The volume per atom of VCo2Sn (Heusler) was to be brought to 13.614 Å³, within 0.010 Å³, by choice of the share of Co replaced by Ni. The runs used PBE in Quantum ESPRESSO 7.5. Only the settings 0, 62.5, 75 and 100 % were available for the runs.

The run at 62.5 % came first and gave 13.645 Å³. The value was too high. With only one run, the direction was unknown, so a second run followed at 75 %, giving 13.761 Å³. Since the last step went the wrong way, 0 %, on the opposite side, was tried next. It gave 13.609 Å³. That met the target of 13.614 Å³ within the tolerance, so the search stopped.